Question: which of 10 crystals that contain gallium reaches a band gap of 2.094 eV, within 0.080 eV? I answer it one calculation at a time, with optB88-vdW in CP2K 2026.2. I relaxed all crystal structures with r2SCAN before these calculations. Known mean atomic mass for all candidates:

| candidate | mean atomic mass (u) |
|---|---|
| Ga5GeSn2 (P3m1) | 82 |
| V3Ga2WC2 (P3m1) | 63 |
| YGaIn4N6 (Cm) | 58 |
| GaN (rock salt) | 42 |
| AlGa4As5 (R3m) | 68 |
| YAlGa2N4 (I-4) | 39 |
| HfGaNi (P-62m) | 102 |
| GaHO2 (Pmn2_1) | 26 |
| AlGa4N5 (R3m) | 38 |
| AlGa4P5 (R3m) | 46 |

I rely on a trend seen in earlier results for crystals that contain gallium: a higher mean atomic mass usually means a smaller band gap.

Starting with GaHO2: 3.369 eV. The result is above the target, so the next pick has a higher mean atomic mass. That is AlGa4P5, with 46 u, and it gives 1.657 eV. Linear estimate: the target lies near a mean atomic mass of 41 u. The closest remaining candidate is GaN (42 u), which gives 0.427 eV. Against expectation, GaN ends up further from the target. Other things besides the mean atomic mass matter. I carry on. To raise the value, the next candidate is AlGa4N5, with a lower mean atomic mass, namely 38 u. Its result is 2.054 eV. That is the crystal sought. I needed four runs to find it.